For MgIn2S4 (spinel), I searched for the share of In replaced by Al that gives a density of 3.158 g/cm³ within 0.070 g/cm³, using calculations with PBE in the unnamed plane-wave code. The settings available to me were 0, 25, 50, 75 and 100 %, and no others.

I began with a run at 25 %, which gave 3.635 g/cm³. The value was above the target, but with only one run I did not know in which direction to change the setting. I therefore tried 0 % next and got 3.930 g/cm³. A straight line through the last two runs reaches the target at about 65 %. The nearest setting I could use was 75 %, and it gave 2.952 g/cm³. Using the last two runs for a linear estimate, I expected the target at roughly 59 %. At 50 %, the closest setting I had, the result was 3.311 g/cm³. Neither 50 % nor 75 % gives a result within the tolerance of the target, although the target of 3.158 g/cm³ lies between their results and the two settings are neighbours. The best I could get was 3.311 g/cm³ with 50 %. A straight line between the two results reaches the target at roughly 61 %.